### Tuning the density of ZnHgS2 (Cm) by biaxial strain in the (001) plane

We looked for the biaxial strain in the (001) plane at which the density of ZnHgS2 (Cm) comes to 6.05 g/cm³, allowing a tolerance of 0.01 g/cm³. Each run used Stillinger-Weber in LAMMPS. Calculations are available only at the following settings: -0.8, 0, +0.8 and +1.6 %.

A first calculation at +0.8 % yields 6.09 g/cm³. The value so far is too high. Since stretching a crystal usually lowers its density, the next setting to try is +1.6 %, which gives 6.05 g/cm³. The search is finished: the result lies within the tolerance, reached in two runs.